For ScN (rock salt), the task is to locate the strain along [110] under uniaxial stress that gives a density of 4.282 g/cm³, with a tolerance of 0.005 g/cm³. The runs are done with PET-OMat-S in UPET. The calculations can only be run at the following settings: -3.6, -2.4, -1.2 and 0 %.

We start at -3.6 % and obtain 4.346 g/cm³. As stretching a crystal usually lowers its density, and the present value is too high, the search moves towards -2.4 %. With this setting we obtain 4.312 g/cm³. A straight line through the last two runs reaches the target at about -1.3 %. The nearest setting available is -1.2 %, which gives 4.279 g/cm³. Since this lies within the tolerance, no further runs are needed. In total the search took three runs.